Progress report: pressure and the volume per atom of FePd2Pt (Heusler)

This part concerns FePd2Pt (Heusler). Using PET-OMat-S calculations in UPET, I search for the pressure at which its volume per atom is 14.855 Å³, give or take 0.030 Å³. My runs are restricted to 0, 2, 4, 6 and 8 GPa.

At 0 GPa I get 15.011 Å³. The value so far was too high. Since pressure lowers the volume per atom, I moved to 2 GPa, on the side this points to, and obtained 14.842 Å³. With that, the target of 14.855 Å³ is met within the tolerance, after two runs in total. The runs, interpolated, give about 1.85 GPa as the setting for exactly 14.855 Å³.